One candidate at a time, LDA calculations in SIESTA 5.4.2 give the ionisation energy of 11 films that contain indium until one reaches 5.49 eV, within 0.08 eV. Structures come from an earlier relaxation with PBE.

The band gap of every candidate is known from earlier calculations and listed below.

\begin{tabular}{lrrr}
\hline
candidate & crystal structure & film & band gap (eV) \\
\hline
Ga2In3AsP4(11-20) & R3m & 4.1 Å & 1.800 \\
Na2InCuP2(001) & – & 7 Å, Na at the surface & 0.172 \\
InAs(11-20) & wurtzite & 6.5 Å & 1.049 \\
In4AsP2N(11-20) & R3m & 6.1 Å & 0.474 \\
ScInO3(11-20) & R3c & 8.2 Å & 1.881 \\
AlIn2N3(100) & Cmc2\_1 & 15.4 Å & 0.815 \\
Y2ScInN4(100) & I4/mmm & 11.9 Å & 0.254 \\
AlIn2AsP2(11-20) & P3m1 & 8.3 Å & 1.342 \\
GaIn2Sb2As(11-20) & P3m1 & 4.5 Å & 1.193 \\
InAlSb2(11-20) & R3m & 9.1 Å & 0.879 \\
AlGaIn2N4(11-20) & P3m1 & 8.4 Å & 0.779 \\
\hline
\end{tabular}

Among films that contain indium, those with a larger band gap mostly have a higher ionisation energy, according to earlier results. The choice follows that. To begin, AlIn2N3(100) was calculated. It gives 5.40 eV. Below target, so InAs(11-20) is chosen for its larger band gap of 1.049 eV. It yields 5.39 eV. The result for InAs(11-20) moved away from the target, against the rule of thumb. Band gap is not all that counts. To bring the value up, the next candidate has a larger band gap: GaIn2Sb2As(11-20) (1.193 eV). It returns 5.05 eV. Against the tendency, GaIn2Sb2As(11-20) landed further from the target. Clearly band gap alone does not decide. To bring the value up, the next candidate has a larger band gap: AlIn2AsP2(11-20) (1.342 eV). It returns 5.36 eV. Too low. A crystal with a larger band gap comes next: Ga2In3AsP4(11-20), at 1.800 eV. It gives 5.50 eV. This is the crystal that was looked for.